### TaB2 (P6/mmm): matching a target transverse speed of sound through the pressure

We searched for the pressure at which TaB2 (P6/mmm) had a transverse speed of sound of 4.296 km/s, allowing a deviation of 0.006 km/s. All runs used PBEsol in VASP. We restricted ourselves to 0, 3, 6 and 9 GPa, because no calculations could be carried out at any other setting.

At 0 GPa, the first calculation gave 4.172 km/s. We had started at one end of the range, and the result there was already too low. Because no setting lay further out on that side, the search could only continue in the other direction. The next run used 6 GPa and returned 4.259 km/s. A linear estimate from the last two runs put the target near 8.6 GPa. We used 9 GPa, the closest setting we could take, and obtained 4.300 km/s. The value lay within the tolerance, and the search was complete after three runs.